**Finding the strain along [110] under uniaxial stress that gives Fe2PO5 (I4_1/amd) a target uniaxial stress**

Which strain along [110] under uniaxial stress brings the uniaxial stress of Fe2PO5 (I4_1/amd) to -2.0 GPa, within 0.2 GPa? The answer is sought with r2SCAN in VASP 6.6.1. Calculations are available only at the following settings: -1, -0.5, +0.5 and +1 %.

The first run, at +0.5 %, gives 1.0 GPa. The value so far is too high. Since more stretching needs more tensile stress, the next run moves to -0.5 %, which gives -1.0 GPa. The last two runs, joined by a straight line, point to about -1.00 %. The run at -1 %, the nearest setting, gives -2.1 GPa. That falls within the tolerance, which ends the search. It took three runs in total.